Finding the strain along [1-100] under uniaxial stress that gives BN (wurtzite) a chosen transverse strain

We want the strain along [1-100] under uniaxial stress at which BN (wurtzite) has a transverse strain of -0.130 %. A deviation of up to 0.030 % is acceptable. The calculations use PET-OMAD-S in UPET. Only the settings -2.4, -1.2, +1.2 and +2.4 % are open to us.

First run: at -1.2 %, the result is 0.138 %. At this point the value is too high. A known fact helps here: a crystal that is stretched in one direction usually shrinks across it. It points the search toward +2.4 %. The value for +2.4 % is -0.235 %.

Fitting a straight line to the last two runs gives about +1.4 %. So the next run is at +1.2 %. It gives -0.127 %. That result is close enough to the target of -0.130 %. The search stops here.